Search over share of Ge replaced by Si for GeSn (I-4m2): the density should come to 5.560 g/cm³ within 0.050 g/cm³. Calculations: PET-OMAD-S, UPET 0.3.1. Runs are limited to 0, 33.3, 66.7 and 100 %.

Run 1 at 66.7 % yields 4.931 g/cm³.

This is too low, but one point gives no direction. Trying 33.3 %, which gives 5.263 g/cm³.

A straight line through the last two runs reaches the target at about 3 %. Nearest available setting: 0 %, giving 5.569 g/cm³.

That is near enough to 5.560 g/cm³, so the search ends after three runs.